Which of 12 crystals of space group C2/m has a density of 5.77 g/cm³, within 0.20 g/cm³? The density is calculated for one candidate at a time, with PBE in VASP. Candidates and their known mean atomic mass:

| candidate | mean atomic mass (u) |
|---|---|
| Ti2TeS | 63.85 |
| SiB5 | 13.69 |
| VAl4N5 | 22.89 |
| Os | 190.23 |
| Si4Se3 | 49.89 |
| C2Cl3 | 26.07 |
| HfBe2Si2 | 50.54 |
| Be2Si | 15.37 |
| Sb2Te4O | 109.99 |
| Li7Sb | 21.29 |
| Al3BN2 | 19.96 |
| MgZr2O3 | 42.46 |

Known trend for crystals of space group C2/m: mean atomic mass and density mostly rise together. The choice of candidates follows this.

Candidate 1 is Li7Sb. The calculated density is 2.00 g/cm³. The value is too low, so the search moves to a higher mean atomic mass. HfBe2Si2 has 50.54 u, and its result is 5.90 g/cm³. The target was 5.77 g/cm³. This crystal meets it. No further candidates are needed.